A search for a given formation energy among crystals that contain zirconium

Which of 11 crystals that contain zirconium has a formation energy of −2.9873 eV/atom, within 0.1000 eV/atom? The formation energy is calculated with PBEsol in SIESTA 5.4.2, one candidate at a time.

The table below lists the volume per atom of every candidate, taken from earlier calculations.

```
candidate            volume per atom (Å³)
ZrHf (CsCl type)                    21.64
ZrHfCN (P2/m)                       12.10
Zr3In2Pb3N2 (P-4m2)                 22.71
ZrHf2SnO8 (Pmmm)                    12.52
Zr2HfTiSi8 (Cm)                     15.68
Zr2SiGeO8 (I-4)                     10.15
BaZrAl8 (C2/m)                      20.43
ZrHf (R-3m)                         21.97
Zr3S (P6_322)                       21.14
Zr4GeP7 (Pm)                        16.59
Zr3HfSi4 (Pm)                       17.20
```

For crystals that contain zirconium, the volume per atom and the formation energy mostly rise together in earlier results, with a larger volume per atom going with a higher formation energy. The choice below follows this.

We start with Zr4GeP7. Its formation energy comes out as −1.0661 eV/atom.

With the value above the target, Zr2SiGeO8 is chosen for its smaller volume per atom of 10.15 Å³. It yields −2.9404 eV/atom.

This crystal matches the target of −2.9873 eV/atom within the tolerance, so it is the one we were looking for.